## Adjustment of biaxial strain in the (0001) plane to reach a set mean nearest-neighbour distance for Al5InN6 (P31m)

The aim was to find the biaxial strain in the (0001) plane at which the mean nearest-neighbour distance of Al5InN6 (P31m) reached 1.931 Å, within 0.002 Å. This was determined by calculations with PET-OMAD-S in UPET 0.3.1. Calculations could be carried out only at -3, -1.5, 0, +1.5 and +3 %.

At 0 %, the starting point, the result was 1.909 Å. It was known that stretching a crystal usually moves its atoms apart. As the value was too low, +1.5 % was chosen next, and it gave 1.921 Å.

A linear estimate from the last two runs gave about +2.8 %, and the calculation was therefore made at +3 %, the nearest setting, yielding 1.932 Å. The result lay within the tolerance around the target of 1.931 Å, so no further run was made.